**Screening films with (110) faces that contain silicon for a given work function**

A work function of 4.42 eV, within 0.03 eV, is the target. The 13 candidates are films with (110) faces that contain silicon, and each is calculated individually with PBEsol in the unnamed code. The table below lists the mean nearest-neighbour distance for each candidate. The values come from earlier calculations.

| candidate | crystal structure | film | mean nearest-neighbour distance (Å) |
|---|---|---|---|
| NbNiSi(110) | half-Heusler | 6.0 Å | 2.37 |
| NiSi(110) | Pnma | 4.2 Å | 2.26 |
| Ti7Ru14Si5Sn2(110) | – | 15 Å, Sn at the surface | 2.54 |
| Co2Ir7Ru5Si14(110) | – | 15 Å, Co at the surface | 2.44 |
| MoSi2(110) | I4/mmm | 6.8 Å | 2.55 |
| MnCoRhSi(110) | – | 8 Å, Rh at the surface | 2.39 |
| Mn2FeCuPd2Si2(110) | – | 8 Å, Cu at the surface | 2.47 |
| WSi2(110) | I4/mmm | 11.3 Å | 2.53 |
| TiWSi2Ge2(110) | F222 | 4.1 Å | 2.47 |
| HfPtSi(110) | Pnma | 5.0 Å | 2.49 |
| ThSi2(110) | I4_1/amd | 4.3 Å | 2.62 |
| CdSiBi2(110) | I-42d | 9.2 Å | 2.71 |
| FeSi(110) | – | 14 Å, Fe at the surface | 2.33 |

Earlier results for films with (110) faces that contain silicon point to a relation between mean nearest-neighbour distance and work function. A larger mean nearest-neighbour distance mostly comes with a smaller work function. The search is guided by this relation.

The first candidate is MoSi2(110). Its work function comes out as 4.27 eV. Since the result is too low, HfPtSi(110) is chosen next for its smaller mean nearest-neighbour distance of 2.49 Å. It yields 4.42 eV. The target was 4.42 eV, and this result lies within the tolerance. This crystal is therefore the one that was sought.